### Search over pressure for a chosen elastic constant C11 in ScSb (rock salt)

The aim is to find the pressure at which the elastic constant C11 of ScSb (rock salt) reaches 197.8 GPa, to within 2.0 GPa. The elastic constant C11 is calculated with PBEsol in VASP. Calculations are available only at the following settings: 0, 1.5, 3 and 4.5 GPa.

The search begins at 0 GPa, which gives 169.2 GPa.

The first run was made at a setting at one end of the range, and its value was too low, so only settings on one side remain. The next run therefore uses 3 GPa, which gives 199.0 GPa.

As this falls within the tolerance, the search is complete.

An interpolation between the runs places exactly 197.8 GPa at about 2.88 GPa.